Using VASP with PBEsol, we search for the biaxial strain in the (010) plane at which Bi2O3 (Fdd2) reaches a density of 9.406 g/cm³, within 0.020 g/cm³. Calculations are available only at the following settings: -1, 0, +1 and +2 %.

Our starting point is +2 %, which gives 9.175 g/cm³.
The value so far is too low. Since stretching a crystal usually lowers its density, the next setting should lie on the side this indicates, so we try +1 %. It gives 9.294 g/cm³.
A linear estimate from the last two runs puts the target at about +0.1 %. The nearest setting we can use is 0 %, and it gives 9.409 g/cm³.
With this, the target of 9.406 g/cm³ is met within the tolerance, and the search is complete.